The aim is to find the biaxial strain in the (001) plane at which the minimum direct gap of MgGe2SnN4 (Cm) reaches 1.075 eV, to within 0.030 eV. Calculations with PBE in CP2K 2026.2 are used for this. The geometries used were relaxed with PBEsol in advance. The available settings are limited to -2.4, -1.2, 0, +1.2 and +2.4 %.

The search starts at 0 %, which gives 1.399 eV.

As the value is too high and the direction is not yet known, the next run is at −1.2 %. It yields 1.231 eV.

A straight line through the last two runs reaches the target at about −2.3 %. The nearest available setting is −2.4 %, which gives 1.067 eV.

That meets the target of 1.075 eV within the tolerance, and the search stops after three runs.